The aim is the biaxial strain in the (0001) plane giving Fe2O3 (R-3c) a density of 5.070 g/cm³, within 0.020 g/cm³, found by PBE calculations in VASP. The runs are restricted to 0, +1.5, +3 and +4.5 %.

The search starts at 0 %, with 5.214 g/cm³.

With the current value too high, the search moves to +3 %, because stretching a crystal usually lowers its density. This setting gives 5.040 g/cm³.

As 0 % and +3 % bracket the target, the intermediate setting +1.5 % is chosen, with 5.125 g/cm³.

No available setting reaches the target of 5.070 g/cm³. The neighbouring settings +1.5 % and +3 % give results on either side of it, but neither lies within the tolerance. The closest is +3 %, with 5.040 g/cm³, and a straight line between the two results reaches the target at about +2.5 %.

The runs described above are listed below in the order performed.

```
strain (%)  density (g/cm³)
0                     5.214
3                     5.040
1.5                   5.125
```